### Looking through crystals of four elements for a given effective electron mass

We're looking among 11 crystals of four elements for one with an effective electron mass of 0.183 mₑ, give or take 0.007 mₑ. Each candidate is calculated with HISS in the unnamed code, one after the other. The structures weren't relaxed again. They had been relaxed with HSE06 before. We can start from what earlier calculations tell us, namely the minimum direct gap of each candidate:

```
candidate	structure	minimum direct gap (eV)
Cd3Hg2SeS4	I-4m2	1.384
Ag2GeTeS2	Imm2	1.391
Cd2SiSnP4	I-4	2.393
Zn2GaNO2	Cmc2_1	3.448
Al2Ga3SbP4	R3m	1.056
AlAgHg2S4	I-42m	2.039
Mg2CdHgTe4	P3m1	1.622
BeAg2SnS4	I-4	2.662
ZnInAsSe	R3m	1.296
CdHg2Se2S	Cmc2_1	0.974
GaAg2BS4	I-4	3.510
```

The choice is guided by earlier results for crystals of four elements, in which a larger minimum direct gap mostly came with a larger effective electron mass.

So we try ZnInAsSe first, and the effective electron mass is 0.091 mₑ. The result is below the target, so we pick a crystal with a larger minimum direct gap, namely Cd2SiSnP4 at 2.393 eV, and get 0.196 mₑ. Using a straight line through the two latest results, we'd want a minimum direct gap of about 2.257 eV. Among those left, AlAgHg2S4 is nearest at 2.039 eV, and its result is 0.181 mₑ. This result falls within the tolerance, which makes this crystal the one being looked for.